You wanted to know what pressure brings the Fermi velocity of ScCu2 (I4/mmm) to 5.024 ×10⁵ m/s, give or take 0.007 ×10⁵ m/s. I ran PBEsol calculations in Quantum ESPRESSO to find out. We can run at 0, 2.5, 5 and 10 GPa, but not at anything in between or beyond those.

I started at 2.5 GPa, which gave 5.060 ×10⁵ m/s.

Too high, then, though from one point there's no telling which way to go. I therefore did a second run at 0 GPa, which came out at 5.024 ×10⁵ m/s. That falls within the tolerance, so no further runs were needed.